Using PBE in VASP, the density of states near the Fermi level was calculated for one candidate at a time, to find which of 13 films that contain titanium reaches 1.35 states/eV per atom, within 0.04 states/eV per atom. Earlier calculations give the following values of mean nearest-neighbour distance for the candidates.

| candidate | crystal structure | film | mean nearest-neighbour distance (Å) |
|---|---|---|---|
| Ti2Al3Co5Cu5(100) | – | 7 Å, Ti at the surface | 2.42 |
| TiCoCu2(110) | Pmmm | 6.5 Å | 2.41 |
| TiNi4Si2Ge(001) | – | 12 Å, Ti at the surface | 2.31 |
| TiPt(100) | Pmma | 4.6 Å | 2.63 |
| TiMoCS(11-20) | P-6m2 | 6.4 Å | 2.13 |
| TiAl(11-20) | WC type | 10.1 Å | 2.75 |
| HfTiC2(10-10) | R-3m | 4.6 Å | 2.07 |
| TiAlAgRu(110) | F-43m | 6.6 Å | 2.63 |
| TiMo3N2(100) | Imm2 | 6.4 Å | 2.06 |
| TiMo(100) | Cmmm | 9.5 Å | 2.62 |
| HfTi3(110) | Pmmm | 7.3 Å | 2.82 |
| TiO(10-10) | P-62m | 16.0 Å | 2.02 |
| ZrTi4N5(001) | Immm | 22.9 Å | 2.10 |

The choice is guided by earlier results for films that contain titanium. In these, crystals with a larger mean nearest-neighbour distance mostly also have a higher density of states near the Fermi level.

The first candidate is TiMoCS(11-20), whose density of states near the Fermi level comes out at 0.61 states/eV per atom.

The result lies below the target. We therefore moved to a larger mean nearest-neighbour distance and tried TiMo(100) (2.62 Å), which gives 1.34 states/eV per atom.

The search is finished: this is the crystal that was sought, found after two runs.